**Search for a given ionisation energy among films that contain gallium**

To find which of 9 films that contain gallium came to an ionisation energy of 5.242 eV, within 0.030 eV, candidates were calculated singly in GPAW 26.7.0 with PBEsol+D3(BJ). All crystals were taken in structures that had already been relaxed with r2SCAN.

Values of band gap from earlier calculations were available for all candidates and are given below.

```
candidate	crystal structure	film	band gap (eV)
Al4GaP5(100)	Imm2	7.8 Å	1.4
Ga2AsN(100)	Pmn2_1	5.4 Å	0.9
Ga2InSb3(100)	I-4m2	8.8 Å	0.5
AlGaInN3(001)	P2_1	9.8 Å	1.6
Al3GaIn2As3P3(010)	Cm	18.2 Å	1.1
Ga2AsP(11-20)	R3m	7.8 Å	1.1
Ga2SeS(110)	Pmn2_1	10.4 Å	1.4
Ga5As4P(100)	Imm2	7.9 Å	1.1
Ga5As3P2(100)	Imm2	3.9 Å	1.7
```

Earlier results for films that contain gallium showed that those with a larger band gap mostly had a higher ionisation energy, and this guided the choice of candidates.

The calculation for Al4GaP5(100), the starting candidate, gave 5.691 eV. The result was too high, so a crystal with a smaller band gap was taken next: Al3GaIn2As3P3(010), whose band gap is 1.1 eV. It gave 5.245 eV. As this crystal met the target of 5.242 eV, it was taken as the result of the search.